# Target bulk modulus of GaBSbAs (R3m): search over biaxial strain in the (0001) plane

At which biaxial strain in the (0001) plane does the bulk modulus of GaBSbAs (R3m) reach 78.70 GPa, within 0.70 GPa? This is determined by calculations with PBEsol in Quantum ESPRESSO. No settings other than 0, +0.8, +1.6 and +2.4 % were considered in the calculations.

A first run is made at +2.4 %. It gives 69.45 GPa. The extreme setting used first gave too low a value. Consequently, only the settings on one side were left to be tried, and the run with +0.8 % followed, yielding 78.31 GPa. This value lies within the tolerance, so the search was concluded after two runs.